At which strain along [0001] under uniaxial stress does the uniaxial stress of HfB2 (P6/mmm) come to −3.39 GPa? The tolerance is 0.60 GPa. Runs are done with optB88-vdW in CP2K 2026.2. The choice is limited to -1.6, -0.8, +0.8 and +1.6 %. Runs at other settings are not possible.

The first run is at −1.6 %. It gives −6.52 GPa.

More stretching needs more tensile stress. The value so far is too low. So −0.8 % is tried next. It gives −3.21 GPa.

The value is within the tolerance. The target was −3.39 GPa. Runs made: two runs.